Task: find the pressure at which the minimum direct gap of H11C16N3 (P-1) reaches 1.63 eV, within 0.02 eV. Calculations with LDA in CP2K answer this. Geometries were taken from HSE06+D3 relaxations done before these calculations. The available settings are 0, 1, 2, 3 and 4 GPa, and nothing in between can be run.

A first calculation at 0 GPa returns 1.89 eV. Already at an end of the range, the first run gave a value that is too high. That leaves settings on one side only. Next is 1 GPa, which gives 1.78 eV. The last two results, joined by a straight line, point to about 2.4 GPa. At 2 GPa, the closest setting, the value is 1.68 eV. That step moved toward the target, not far enough. A run at 4 GPa yields 1.54 eV. Drawing a straight line through the last two results puts the target at about 2.7 GPa. The run at 3 GPa, the nearest setting, gives 1.62 eV. That is within the tolerance of the target, so the search ends.